## Target density of Nb2MoO8 (Cmm2) and the corresponding biaxial strain in the (001) plane

Calculations with HSE06 in VASP were used to find the biaxial strain in the (001) plane at which Nb2MoO8 (Cmm2) attains a density of 4.40 g/cm³, within 0.01 g/cm³. Results can be obtained at 0, +1, +2 and +3 %, and at no other settings.

A first run was made at 0 % and gave 4.47 g/cm³.

Because stretching a crystal usually lowers its density, a value that is too high indicates on which side the next setting should lie. Accordingly, +1 % was tried, with a result of 4.40 g/cm³. As this falls within the tolerance, no further settings were examined.